Calculations with HSE12 in the unnamed code are used to find the biaxial strain in the (110) plane at which the volume per atom of NbRh3 (Cu3Au type) matches 14.8 Å³, with a tolerance of 0.1 Å³. Runs were possible at -3, -1.5, 0, +1.5 and +3 % only, and the discussion below is confined to these settings.

The first calculation, at 0 %, gives 14.1 Å³.

At +3 %, the calculation gives 14.8 Å³. This setting was selected because the preceding value was too low and because stretching a crystal usually gives it more volume. The result agrees with the target of 14.8 Å³ to within the tolerance, so no further runs are required.